### On the strain along a shortest lattice vector under uniaxial stress at which Sb2Te2Se (single layer) attains a set band gap

Target: a band gap of 0.525 eV for Sb2Te2Se (single layer), within 0.010 eV, reached by adjusting the strain along a shortest lattice vector under uniaxial stress. Each run is a PBE calculation in GPAW 26.7.0. Only the settings 0, +1, +2 and +3 % can be used for runs.

First, 0 % is tried, giving 0.632 eV.

An extreme setting was used first and produced a result above the target. Only one side of the range is left to search. +1 % gave 0.603 eV.

A straight line through the last two runs reaches the target at about +3.7 %. The nearest available setting, +3 %, gives 0.441 eV.

A linear estimate from the last two runs puts the target near +2.0 %. The closest setting available is +2 %, which gives 0.526 eV.

This is within the tolerance of the target, and the search ends.